Using VASP at the PBE level, we searched for the strain along [100] under uniaxial stress giving Ga3InSbN3 (Pmm2) a volume per atom of 16.16 Å³, within 0.01 Å³. Calculations can only be run at the following settings: -0.8, 0, +0.8 and +1.6 %.

At 0 % the result is 16.09 Å³.

The current value is too low. As stretching a crystal usually gives it more volume, +1.6 % is the sensible next step, and it gives 16.16 Å³.

This is close enough to 16.16 Å³, and the search ends after two runs.